**Tuning the maximum atomic spin moment of MnFe2Ni7Pd2 (Pmm2) by biaxial strain in the (001) plane**

To pin down the biaxial strain in the (001) plane at which MnFe2Ni7Pd2 (Pmm2) had a maximum atomic spin moment of 3.190 μB, within 0.007 μB, a series of PBEsol runs was made in GPAW. Only a fixed set of settings was available for the simulations: -3, -1.5, 0, +1.5 and +3 %.

Starting at +3 %, the calculation returned 3.288 μB. An extreme setting opened the search and produced a value above the target. The next step therefore went the only way left, to 0 %, where the result was 3.229 μB.

A straight line through the last two runs reached the target at about −2.0 %. The nearest available setting was −1.5 %, which gave 3.191 μB. That was close enough to 3.190 μB, and the search ended after three runs.